At which pressure does the mean nearest-neighbour distance of RhSn (P2_13) reach 2.6908 Å, within 0.0010 Å? Runs with r2SCAN in VASP 6.6.1 answer this. The available settings are 0, 1.5, 3 and 4.5 GPa. No other setting can be run.

A first run at 0 GPa yields 2.6986 Å. It is known that pressure usually brings the atoms closer together. Because the current value is too high, the next run used 3 GPa and obtained 2.6883 Å. Since the target falls between the results at 0 GPa and 3 GPa, the next run is at 1.5 GPa, between them. It gives 2.6935 Å. No available setting meets the tolerance. The target of 2.6908 Å falls between the results of the adjacent settings 1.5 GPa and 3 GPa, with 3 GPa the closer at 2.6883 Å. By linear interpolation the target would be reached at about 2.3 GPa.